## The biaxial strain in the (0001) plane required for a given density of SiGe (P-3m1)

The density of SiGe (P-3m1) depends on the biaxial strain in the (0001) plane. The setting at which it reaches 3.82 g/cm³, within 0.02 g/cm³, is located here by calculations with PET-OMAD-S in UPET. It should be understood that results can be obtained solely at 0, +1.5, +3 and +4.5 %.

The first run, at 0 %, gives 3.94 g/cm³. The next run uses +3 % and gives 3.76 g/cm³. This setting was chosen because the value so far was too high, and stretching a crystal usually lowers its density. A straight line through the last two runs reaches the target at about +2.0 %. The nearest available setting is +1.5 %, which gives 3.85 g/cm³. The search ends without a setting that satisfies the tolerance. The closest result, 3.85 g/cm³, belongs to +1.5 %. The target of 3.82 g/cm³ lies between the results for +1.5 % and +3 %, and a straight line between them meets it at about +2.0 %.